Which biaxial strain in the (001) plane gives Ca2ZrSnS6 (P2_1/c) a volume per atom of 23.1 Å³, within 0.1 Å³? Calculations with PET-OMat-S in UPET will tell us. Our options for the calculation are -0.8, 0, +0.8 and +1.6 %. Any answer has to be one of these.

Starting with 0 %, the result is 22.6 Å³.

Here is the reasoning. The value is too low, and stretching a crystal usually gives it more volume. Following that, we pick +0.8 % and get 22.8 Å³.

Put a straight line through the last two results and it crosses the target around +2.00 %. The closest setting on offer is +1.6 %, which gives 23.1 Å³.

So we are within the tolerance of the target and can stop here.